### A crystal with a chosen band gap among crystals that contain indium

Among 11 crystals that contain indium, one with a band gap of 0.72 eV is sought. The tolerance is 0.07 eV. Candidates are calculated one after the other with PBE in VASP 6.6.1. The table below shows the volume per atom for each candidate. These values come from earlier calculations.

| candidate | structure | volume per atom (Å³) |
|---|---|---|
| Sc2InBN4 | I-4m2 | 11.24 |
| InAgAuSn | P3m1 | 23.49 |
| In4Sb2AsP | P-42m | 32.11 |
| Lu2GaInO6 | P-6m2 | 13.09 |
| Sc3AlIn2N6 | C2/m | 11.59 |
| Sc2InBN4 | P2/m | 13.34 |
| Sc2AlIn2N5 | R3m | 11.53 |
| In4NiAg | I422 | 21.06 |
| Al2GaIn4P7 | R3m | 23.97 |
| Al3InN4 | P3m1 | 11.90 |
| ZnIn2 | I4/mcm | 23.28 |

The candidates are crystals that contain indium. For such crystals that contain indium, earlier results link a larger volume per atom with a smaller band gap in most cases. The choice relies on this link.

ZnIn2 is calculated first. Its band gap is 0.00 eV. The result is below the target. So a crystal with a smaller volume per atom comes next: Sc2InBN4 (P2/m), at 13.34 Å³. It yields 0.40 eV. This lies below the target. The search moves to a smaller volume per atom. The candidate is Sc2InBN4 (I-4m2) (11.24 Å³), and it gives 0.68 eV. It matches the target of 0.72 eV. The search stops after three runs.